**Looking through crystals that contain silver for a set elastic constant C12**

Here are 16 crystals that contain silver. We want one whose elastic constant C12 comes to 162.5 GPa, within 5.0 GPa. Candidates are calculated one after another with PBEsol in VASP 6.6.1.

Each candidate's formation energy is already known from past calculations. The table gathers them in one place.

```
candidate	structure	formation energy (eV/atom)
InAg3	Fm-3m	-0.05
BeAg2SnSe4	I-42m	-0.31
Cs2YAgCl6	P4/mmm	-1.86
Co2CuAg	P-6m2	0.35
ScGaAg2S4	I-42m	-0.79
AgPN2	I-42d	-0.19
AgWO3	cubic perovskite	-1.49
Cu3AgCl4	P-43m	-0.40
LiInAg2	Heusler	-0.23
InAgAu	half-Heusler	-0.06
ScAg4	I4/m	-0.23
InAgAu2	I-4m2	-0.14
Ni2AgGe	Heusler	-0.06
AgTcO4	I4_1/a	-1.16
AlCu2Ag	P-3m1	-0.02
NiAg3	Cu3Au type	0.18
```

Among crystals that contain silver, a higher formation energy usually goes with a higher elastic constant C12. The search uses this as a guide.

The first calculation is for NiAg3. It yields 125.1 GPa. The result falls short. We turn to a crystal with a higher formation energy: Co2CuAg, at 0.35 eV/atom. Its result is 160.1 GPa. The result falls within the tolerance. This is the crystal the search set out to find.